We look for a longitudinal speed of sound of 6.99 km/s, within 0.10 km/s, among 13 crystals with the Heusler structure, calculating one candidate at a time with MACE-MPA-0 in MACE.

The table below lists the volume per atom of every candidate, taken from earlier calculations.

| candidate | volume per atom (Å³) |
|---|---|
| ZrGaCo2 | 13.9 |
| MnCo2Sb | 13.5 |
| Li2TiAl | 14.6 |
| LiRu2W | 13.8 |
| CoRu2Sn | 14.6 |
| LiCrRu2 | 12.3 |
| Al2CoNi | 11.8 |
| Ac2ZnSn | 32.6 |
| TiAlNi2 | 12.7 |
| ZrCu2Hg | 16.5 |
| Ta2CoMo | 15.5 |
| MnRu2Sn | 15.3 |
| MnGaCo2 | 11.8 |

We can use a trend from earlier results: in crystals with the Heusler structure, a larger volume per atom usually comes with a lower longitudinal speed of sound.

We start with LiRu2W. Its longitudinal speed of sound comes out as 5.56 km/s.

Too low. We pick a crystal with a smaller volume per atom, Al2CoNi (11.8 Å³), and get 6.90 km/s.

That is close enough to the target of 6.99 km/s, so this crystal is the answer.